**Selection among crystals of space group P3m1 by Debye temperature**

A crystal with a Debye temperature of 259.7 K within 10.0 K is sought among 9 crystals of space group P3m1. The calculations, performed one candidate at a time, employ MACE-MPA-0 in MACE 0.3.16.

The volume per atom of each candidate, known from earlier calculations, is listed below.

| candidate | volume per atom (Å³) |
|---|---|
| Al5BSb6 | 28.0 |
| Al3CoAg | 15.5 |
| TiVC | 11.9 |
| Co3Cu2Ru | 11.9 |
| NiPdSi | 13.5 |
| ZrHfCrN3 | 10.7 |
| In3SbP2 | 29.6 |
| GaAuSe2 | 26.3 |
| MgZn3Cd2O6 | 13.8 |

For crystals of space group P3m1, prior data suggest that the volume per atom and the Debye temperature move in opposite directions: a larger volume per atom mostly coincides with a lower Debye temperature. This relation is used to guide the search.

For the first candidate, In3SbP2, the calculation yields 219.1 K.

The value lies below the target. The next candidate, Al5BSb6, has a smaller volume per atom of 28.0 Å³ and gives 262.9 K.

Al5BSb6 meets the target with 262.9 K, after two runs.